At which biaxial strain in the (0001) plane does the mean nearest-neighbour distance of W2MoO9 (P-3m1) come to 1.8917 Å, within 0.0006 Å? To answer this, PBEsol calculations are run in GPAW at several settings. No run can be made at settings other than -0.75, 0, +0.75 and +1.5 %.

The starting point is 0 %, and the result there is 1.8958 Å.

The next setting follows from the fact that stretching a crystal usually moves its atoms apart. Since the value so far is too high, the run is made at -0.75 %, and the result is 1.8918 Å.

With this result inside the tolerance, the workflow stops, having used two runs in total.